# Search among crystals of space group P-3m1 for a set mean nearest-neighbour distance

This entry records a search among 13 crystals of space group P-3m1 for one with a mean nearest-neighbour distance of 2.051 Å, within 0.030 Å. Candidates are calculated one after another with PBEsol, using Quantum ESPRESSO 7.5.

For each candidate, the mean atomic mass is known in advance:

| candidate | mean atomic mass (u) |
|---|---|
| Al2GaInSe6 | 71.2 |
| TiAl2 | 33.9 |
| GeSn2Te2Se | 107.4 |
| Sr2HN | 47.6 |
| MgMnTe2 | 83.6 |
| BaMg2N2 | 42.8 |
| La2Zn3Ni2Pd2Ge3 | 85.2 |
| NbV2N3 | 39.5 |
| SrCd2As2 | 92.5 |
| Hf2TiCN2 | 74.1 |
| AlIn2Cu3O6 | 45.3 |
| Zr4Al2CN | 55.6 |
| Al7InN8 | 26.0 |

The choice is guided by earlier results for crystals of space group P-3m1: in these, the mean nearest-neighbour distance is mostly larger where the mean atomic mass is higher. The search starts with Al2GaInSe6, which gives 2.521 Å. The result exceeds the target, so a crystal with a lower mean atomic mass is needed. NbV2N3, with 39.5 u, gives 2.071 Å. The search is complete after two runs, as this is the crystal sought.